# Determination of the strain along [0001] under uniaxial stress giving a set c-axis lattice thermal conductivity at 300 K for SiC (P6_3mc)

The strain along [0001] under uniaxial stress is sought at which the c-axis lattice thermal conductivity at 300 K of SiC (P6_3mc) comes to 221.3 W/(m K), within 4.0 W/(m K). The c-axis lattice thermal conductivity at 300 K is calculated with PET-OMat-S in UPET. Given: calculations can be carried out at -1.5, 0, +1.5 and +3 % and at no intermediate or further setting.

Starting at 0 %: 252.2 W/(m K).

Above the target, with no direction known from a single run. Run 2, at +3 %: 194.6 W/(m K).

Estimate (straight line, last two runs): +1.6 %. Available setting closest to it: +1.5 %, with 222.0 W/(m K).

The target is 221.3 W/(m K), and this result is within the tolerance. Total: three runs.

The runs, in order of execution:

| strain (%) | c-axis lattice thermal conductivity at 300 K (W/(m K)) |
|---|---|
| 0 | 252.2 |
| 3 | 194.6 |
| 1.5 | 222.0 |